The aim is to find, among 10 crystals that contain oxygen, a crystal with a density of 5.334 g/cm³, to within 0.200 g/cm³. Each candidate is calculated in turn with PBEsol in the unnamed code. Below, I list the known mean atomic mass of every candidate.

| candidate | structure | mean atomic mass (u) |
|---|---|---|
| TiGeO4 | Cmmm | 30.75 |
| MgCdO2 | R-3m | 42.18 |
| LuSbO4 | I4_1/a | 60.12 |
| Tl2AgAuO4 | P-6m2 | 97.20 |
| WSO6 | P4/mmm | 38.99 |
| Zr2Si3GeO12 | P2 | 29.52 |
| YCuO2 | R-3m | 46.11 |
| MgSiO3 | P2_1/c | 20.08 |
| Bi4TeSO4 | Cmmm | 105.96 |
| La2LuScO6 | P3m1 | 59.37 |

Among crystals that contain oxygen, a higher mean atomic mass has mostly gone with a higher density in earlier results. This guides which candidate I try next.

The search begins with La2LuScO6, with a density of 7.091 g/cm³. Above the target, so the next candidate should have a lower mean atomic mass. WSO6, at 38.99 u, gives 5.391 g/cm³. This crystal fits the requirement. Search complete.